Which of these 14 films with (110) faces that contain tantalum has a surface energy of 2.3 J/m², within 0.1 J/m²? We calculate the surface energy one candidate at a time with MACE-MPA-0 in MACE 0.3.16.

We already have the mean nearest-neighbour distance for all candidates from earlier calculations. Here they are.

```
candidate      crystal structure    film  mean nearest-neighbour distance (Å)
TaMo2(110)                  Fmmm   5.3 Å                               2.5811
Hf2Ta3C5(110)             I4/mmm   6.8 Å                               2.1936
TaCrO4(110)               I4_1md   9.3 Å                               1.9295
Ta2O5(110)                  Cmmm   7.3 Å                               1.8917
TiTa(110)              CsCl type   4.6 Å                               2.7038
TaMn2Al(110)             Heusler   4.2 Å                               2.4648
ScTaFe(110)                 Fmmm   6.8 Å                               2.5089
HfTaNbC3(110)               I4mm   6.8 Å                               2.1963
Ta3Co2Mo(110)               Fmm2   6.4 Å                               2.4787
Ta(110)                      bcc  16.3 Å                               2.8400
TaNbW3(110)                 I4mm   9.1 Å                               2.7143
TaO2(110)               I4_1/amd   4.3 Å                               1.9432
TaC(110)               rock salt   4.8 Å                               2.1772
Ta2W(110)                 P4/mmm   4.6 Å                               2.6865
```

For films with (110) faces that contain tantalum, earlier results point to a pattern: when the mean nearest-neighbour distance is larger, the surface energy is mostly higher as well. We choose candidates with that in mind.

Starting with HfTaNbC3(110), we get 1.9 J/m².

The result falls short, so we pick TaMn2Al(110), whose mean nearest-neighbour distance is larger at 2.4648 Å. We get 2.2 J/m².

This is the crystal we were after, found after two runs.